The elastic constant C11 of crystals of space group P4/mmm that contain oxygen: a screening

Among 12 crystals of space group P4/mmm that contain oxygen, we look for one that reaches an elastic constant C11 of 78 GPa, within 3 GPa, calculating each candidate with MACE-MPA-0 in MACE.

The following table collects the formation energy of the candidates, as earlier calculations give it.

<table>
<tr><th>candidate</th><th>formation energy (eV/atom)</th></tr>
<tr><td>BaZrAl2O6</td><td>-2.9584</td></tr>
<tr><td>Ba2NbAsO6</td><td>-2.5137</td></tr>
<tr><td>SrSn2PbO6</td><td>-1.9243</td></tr>
<tr><td>ZrGe2SnO6</td><td>-1.6261</td></tr>
<tr><td>Sr2ZrSnO6</td><td>-2.8458</td></tr>
<tr><td>Ba3TiSn2O9</td><td>-2.6154</td></tr>
<tr><td>Ag6IClO2</td><td>-0.2099</td></tr>
<tr><td>Ba2TaPbO6</td><td>-2.5328</td></tr>
<tr><td>Mg2ZnCdO4</td><td>-1.9593</td></tr>
<tr><td>RbLaHf2O6</td><td>-3.4258</td></tr>
<tr><td>RbLaSn2O6</td><td>-2.2452</td></tr>
<tr><td>Sr3Zr2SnO9</td><td>-3.0135</td></tr>
</table>

The choice follows a trend from earlier results for crystals of space group P4/mmm that contain oxygen: those with a higher formation energy mostly have a lower elastic constant C11. The first candidate, Ba2TaPbO6, gives 228 GPa. Since the value is too high, we choose Ag6IClO2, with a higher formation energy of -0.2099 eV/atom. The calculation gives 78 GPa. With this result, the search has found the crystal it needs.